Mg3ZnO4 (Pm-3m): the strain along [111] under uniaxial stress that gives a wanted volume per atom

Using UPET and PET-OMat-S, we sought the strain along [111] under uniaxial stress at which the volume per atom of Mg3ZnO4 (Pm-3m) comes to 9.534 Å³, with a tolerance of 0.010 Å³. The calculations are limited to -4.5, -3, -1.5 and 0 %.

A first calculation at 0 % yields 9.789 Å³. -1.5 % is run next, because the value is too high and stretching a crystal usually gives it more volume. It gives 9.695 Å³. From a straight line through the last two runs, the estimate is -4.1 %. The run at -4.5 %, nearest to it, gives 9.529 Å³. That matches 9.534 Å³ within tolerance, so the search stops here, after three runs.